### The mean nearest-neighbour distance of crystals of space group R-3m and a search for a chosen value

My aim was to find a crystal among 11 crystals of space group R-3m with a mean nearest-neighbour distance of 2.4045 Å, allowing a deviation of 0.0500 Å. Each candidate was calculated separately with PBE in Quantum ESPRESSO 7.5. The candidates and their known mean atomic mass are given in the following table.

| candidate | mean atomic mass (u) |
|---|---|
| Ca2Hg3Ge | 125.8 |
| AlCuO2 | 30.6 |
| Fe2Co3Ni3 | 58.1 |
| Cs2Rb2PCl | 83.9 |
| CaMn4O8 | 29.8 |
| Mg3Zn2O5 | 28.4 |
| Ga3AlN4 | 36.5 |
| Sc3InN4 | 38.2 |
| NbVC2 | 42.0 |
| HgPbTe2 | 165.7 |
| ZrHf3N4 | 85.3 |

For crystals of space group R-3m, earlier results suggest that the mean nearest-neighbour distance is mostly larger when the mean atomic mass is higher. I used this rule to pick candidates.

The search started with AlCuO2, whose mean nearest-neighbour distance turned out to be 1.8926 Å. To bring the result up, I went to Cs2Rb2PCl, which has a higher mean atomic mass (83.9 u). Its result was 3.4701 Å. Using the last two results for a linear estimate, I expected the target at a mean atomic mass of about 47.9 u. Among the remaining crystals, NbVC2 with 42.0 u was the nearest, and its result was 2.1541 Å. From a linear estimate based on the last two results, the target should lie near a mean atomic mass of 50.0 u. The closest remaining candidate was Fe2Co3Ni3, at 58.1 u, which gave 2.4094 Å. The calculation for Fe2Co3Ni3 gave 2.4094 Å, which is close enough to 2.4045 Å. In total I needed four runs.